Matching a set substitution energy among silver-doped crystals

The question is which of 11 silver-doped crystals reaches a substitution energy of 2.28 eV, within 0.40 eV. Candidates are calculated one after another using PET-OMat-S in UPET.

Earlier calculations give the distance to the site's neighbours of every candidate:

```
candidate,crystal structure,defect,mean distance to neighbours (Å)
Hg4TeSe3,P3m1,"Ag-doped, cell of 32 atoms",2.7156
MgZn3Cd2O6,P3m1,"Ag-doped, cell of 36 atoms",2.2536
ZnAl4Cu,I422,"Ag-doped, cell of 24 atoms",2.7031
SiGeO4,Cmmm,"Ag-doped, cell of 24 atoms",2.0305
SiO2,P4_2/mnm,"Ag-doped, cell of 24 atoms",2.0006
ScNi2,cubic Laves,"Ag-doped, cell of 24 atoms",2.5378
MgZn2O3,P3m1,"Ag-doped, cell of 36 atoms",2.2746
BeSe,zinc blende,"Ag-doped, cell of 54 atoms",2.5179
Ti2VPt,Heusler,"Ag-doped, cell of 32 atoms",2.7459
Au3Pt5,I4/mmm,"Ag-doped, cell of 32 atoms",2.8456
ZnCdTeSe,R3m,"Ag-doped, cell of 28 atoms",2.7400
```

For silver-doped crystals, earlier calculations found a lower substitution energy mostly where the distance to the site's neighbours is larger. The next candidate is picked on that basis.

The first candidate is Ag-doped SiO2. Its substitution energy comes out as 10.36 eV. Since the value is too high, Ag-doped ZnAl4Cu is tried next for its larger distance to the site's neighbours of 2.7031 Å. It gives 0.61 eV. Following a straight line through the last two results, a distance to the site's neighbours of about 2.5828 Å should fit. Ag-doped ScNi2, with 2.5378 Å, is the nearest remaining and gives 1.07 eV. The last two results give a linear estimate of about 2.1030 Å for the distance to the site's neighbours. Among the remaining crystals Ag-doped SiGeO4 is closest, at 2.0305 Å. It gives 9.69 eV. A straight line through the last two results puts the target at a distance to the site's neighbours of about 2.4666 Å. Of those left, Ag-doped BeSe comes nearest (2.5179 Å) and gives 2.25 eV. The search ends here, with this crystal as the answer.